Dependence of the minimum optical phonon frequency of Si2GeN4 (Pm) on pressure

The aim is to find the pressure at which the minimum optical phonon frequency of Si2GeN4 (Pm) reaches 111 cm⁻¹, within 1 cm⁻¹. Calculations with PBE in the unnamed code are used to answer this. Calculations are available only at 0, 5, 10 and 20 GPa, so the question can be answered only for these settings.

The search begins at 0 GPa, where the result is 135 cm⁻¹.

Because the opening run at the extreme end of the range already produced a value above the target, the search could move in one direction only. At 5 GPa the result was 128 cm⁻¹.

Drawing a straight line through the two most recent results puts the target near 17.1 GPa. The closest setting that can be used, 20 GPa, yields 111 cm⁻¹.

That value is acceptable, and the search is complete.

All calculations made in the course of the search appear in the following table, in chronological order.

| pressure (GPa) | min. optical phonon at Γ (cm⁻¹) |
|---|---|
| 0 | 135 |
| 5 | 128 |
| 20 | 111 |